Out of 10 crystals that contain lithium, we look for a crystal whose minimum direct gap comes to 3.8 eV, allowing 0.1 eV. Its minimum direct gap is computed candidate by candidate with HSE06 in VASP. Before these calculations, the crystal structures had been relaxed with a different method, namely PBEsol. Each candidate's mean atomic mass, known beforehand, appears in the table that follows.

```
candidate      structure  mean atomic mass (u)
LiH             P6_3/mmc                     4
NaLi3H8N4             C2                     7
LiAuCl2           P4/mmm                    69
NaLiCu2Se2          P4mm                    52
LiInW2O8              P2                    51
KLiS2           P6_3/mmc                    28
LiAgH2O2            Pma2                    25
Rb3LiGe4            Pnma                    69
LiBO2             P2_1/c                    12
LiCdAs      half-Heusler                    65
```

Among crystals that contain lithium, a higher mean atomic mass has mostly gone together with a smaller minimum direct gap in earlier results, and the search uses this to decide which candidate to try. Taking NaLiCu2Se2 first, we obtain 1.5 eV. The result falls short of the target. We therefore choose LiAgH2O2, with its lower mean atomic mass of 25 u, and the calculation gives 3.4 eV. If the last two results are joined by a straight line, the target falls at a mean atomic mass of about 19 u. The nearest candidate still available is LiBO2, at 12 u, with a result of 7.5 eV. At this point the search comes to an end without finding the crystal it was after. Both the guiding rule and the earlier results indicate a mean atomic mass between 12 u and 25 u, but among the candidates not yet tried there is none whose mean atomic mass lies between these bounds. The closest of the computed values was that of LiAgH2O2, namely 3.4 eV.